Tuning of SiSn (zinc blende) toward a target volume per atom by means of the biaxial strain in the (111) plane

The aim is to identify the biaxial strain in the (111) plane for which the volume per atom of SiSn (zinc blende) equals 25.7 Å³ to within 0.1 Å³. This is addressed by calculations with VASP at the PBEsol level. The settings accessible to the calculations are restricted to -4.5, -3, -1.5 and 0 %.

The initial run is performed at 0 % and gives 26.9 Å³.

Because stretching a crystal usually gives it more volume, and the current value is too high, the search was moved to -1.5 %. There, 26.3 Å³ was obtained.

The straight line through the two latest values crosses the target at roughly -3.0 %. Accordingly, -3 % is chosen as the nearest available setting, and 25.7 Å³ is obtained.

This is within the tolerance of the target, 25.7 Å³, and the search was ended after three runs.